Density of states near the Fermi level of crystals that contain antimony: search for a set value

Question: which of the 8 crystals that contain antimony has a density of states near the Fermi level of 0.590 states/eV per atom, within 0.020 states/eV per atom? The density of states near the Fermi level is calculated with optB88-vdW in VASP 6.6.1, one candidate at a time. Before these calculations, the structures had been relaxed with r2SCAN.

The table gives the known mean atomic mass of each candidate.

| candidate | structure | mean atomic mass (u) |
|---|---|---|
| Cu3SbTe4 | I-42m | 102.8 |
| GaSb | P4/mmm | 95.7 |
| AlGa4Sb4N | R3m | 80.7 |
| SrCaCd4Sb4 | C2/m | 106.4 |
| BSi2Sb | I-42d | 47.2 |
| Cu3SbSe4 | I-42m | 78.5 |
| InSb | P4/mmm | 118.3 |
| CdSb | P4/mmm | 117.1 |

In earlier results for crystals that contain antimony, the density of states near the Fermi level is mostly higher where the mean atomic mass is higher. This is used to select among the candidates.

Run 1, Cu3SbTe4: 0.369 states/eV per atom.

Too low, so a crystal with a higher mean atomic mass is next: InSb, with mean atomic mass 118.3 u. It gives 0.577 states/eV per atom.

The target is 0.590 states/eV per atom, and this crystal meets it. Total: two runs.